To determine the pressure that gives PbSe (rock salt) a lattice parameter a of 6.176 Å (within 0.003 Å), I performed calculations with SevenNet-0 in SevenNet 0.13.0. Calculations are available only at the following settings: 0, 0.5, 1 and 1.5 GPa.

At 0 GPa, the starting point, the result is 6.223 Å. It is known that pressure usually shortens the lattice parameters. With the current value too high, this points me towards 1 GPa, where the result is 6.175 Å. This meets the target of 6.176 Å within the tolerance, which concludes the search. If I interpolate between the runs, the value 6.176 Å itself corresponds to about 0.979 GPa.